**A search of crystals that contain nitrogen for a given density**

Which of 10 crystals that contain nitrogen has a density of 13.215 g/cm³, within 0.200 g/cm³? To find out, the density was calculated for one candidate after another with r2SCAN in VASP 6.6.1.

The table below gives the mean atomic mass of every candidate, which was known beforehand.

```json
[
  {"candidate": "Zr3HfC2N2", "structure": "Pmm2", "mean atomic mass (u)": 63.0},
  {"candidate": "Ba2VAsN4", "structure": "P4mm", "mean atomic mass (u)": 57.1},
  {"candidate": "YAl2InN4", "structure": "C2/m", "mean atomic mass (u)": 39.2},
  {"candidate": "ZnSiN2", "structure": "R-3m", "mean atomic mass (u)": 30.4},
  {"candidate": "Sc5GaN6", "structure": "C2/m", "mean atomic mass (u)": 31.5},
  {"candidate": "Nb2AlN", "structure": "P6_3/mmc", "mean atomic mass (u)": 56.7},
  {"candidate": "Zr2WMoN4", "structure": "Cm", "mean atomic mass (u)": 64.8},
  {"candidate": "VW2N3", "structure": "Amm2", "mean atomic mass (u)": 76.8},
  {"candidate": "TiVW2N2", "structure": "C222_1", "mean atomic mass (u)": 82.4},
  {"candidate": "TaNb3N5", "structure": "Cm", "mean atomic mass (u)": 58.9}
]
```

Earlier results for crystals that contain nitrogen show that those with a higher mean atomic mass mostly have a higher density, and this was used to guide the choice of candidates. The search started with YAl2InN4, giving a density of 5.967 g/cm³. Since the result is too low, I moved to VW2N3, whose mean atomic mass is higher at 76.8 u, and this gives 13.111 g/cm³. This is within the tolerance, so this crystal is the one that was being looked for.